For BeO (P4_2/mnm), we look for the biaxial strain in the (100) plane that brings the volume per atom to 7.23 Å³, within 0.01 Å³. Each run uses r2SCAN in VASP. The settings we can actually compute are 0, +1, +2 and +3 %, and that is the full list.

We begin with 0 %, which gives 7.14 Å³.

Right now we are too low. Here the physics helps: stretching a crystal usually gives it more volume. That points us to +1 %, which gives 7.23 Å³. This one lands close enough to 7.23 Å³, inside the tolerance, and the search ends.